Looking through crystals that contain tellurium for a set effective electron mass

The task is to find, among 8 crystals that contain tellurium, one with an effective electron mass of 0.36 mₑ, give or take 0.01 mₑ. Each candidate is calculated in turn with PBE in FLEUR MaX-R8.1. The atomic positions and cells come from an earlier relaxation with r2SCAN.

The following table shows the minimum direct gap of each candidate. These values come from earlier calculations.

| candidate | structure | minimum direct gap (eV) |
|---|---|---|
| PbTe | rock salt | 0.80 |
| ZnTe | zinc blende | 1.23 |
| K2Te | antifluorite | 2.23 |
| ZrTeH2O6 | R-3 | 3.38 |
| Li2Te | antifluorite | 3.17 |
| CdTe | zinc blende | 0.66 |
| BeTe | zinc blende | 3.64 |
| Na2Te | antifluorite | 2.09 |

Past calculations on crystals that contain tellurium point to a trend. A larger minimum direct gap mostly comes with a larger effective electron mass. This guides the choice of candidates. First up is Na2Te, with a result of 0.22 mₑ. The result falls short. We turn to a crystal with a larger minimum direct gap: K2Te, at 2.23 eV. Its result is 0.30 mₑ. The result is too low. The next pick is Li2Te, with a larger minimum direct gap of 3.17 eV. It returns 0.36 mₑ. This crystal matches 0.36 mₑ closely enough. The search is over.